At which share of Mg replaced by Zn does the volume per atom of MgSiN2 (Pna2_1) reach 10.464 Å³, within 0.020 Å³? I answer this question with calculations using PET-OMAD-S in UPET 0.3.1. The available data are limited to the settings 0, 25, 50, 75 and 100 %.

At 100 %, the starting point, the result is 10.273 Å³. I began at one end of the range of settings, and the result there was too low. All remaining candidates lie on the opposite side, so the second run uses 50 %. It gives 10.465 Å³. This meets the target of 10.464 Å³ within the tolerance, which concludes the search.